The aim is to find, among 11 crystals of space group P2/m, one with a minimum direct gap of 1.65 eV, to within 0.04 eV. Candidates are calculated one after another with r2SCAN+D3(BJ), using VASP. For each candidate, the volume per atom is already available from earlier work. The table lists them.

```
candidate   volume per atom (Å³)
ZrSnS4                      23.0
SnSeS                       24.7
TiPtS4                      19.1
GeSeS                       21.3
ZrPtS4                      20.6
Bi4Te4SeS                   32.4
SiSeS                       19.8
Zr2HfTiSe8                  24.5
HfTiS4                      20.6
Sb4Te4SeS                   30.3
W2SeS3                      18.6
```

Earlier results for crystals of space group P2/m show that those with a larger volume per atom mostly have a smaller minimum direct gap. This guides the choice of the next candidate. For SnSeS, the first candidate, the result is 1.32 eV. The value falls short, so the next choice is ZrPtS4, with a smaller volume per atom of 20.6 Å³. It comes out at 1.13 eV. For ZrPtS4 the value went the wrong way. This shows that volume per atom is only a rough guide, and the search continues. Since the value lies below the target, we take W2SeS3, whose volume per atom is smaller at 18.6 Å³. Its result is 1.62 eV. Since this lies within the tolerance, the search ends with this crystal.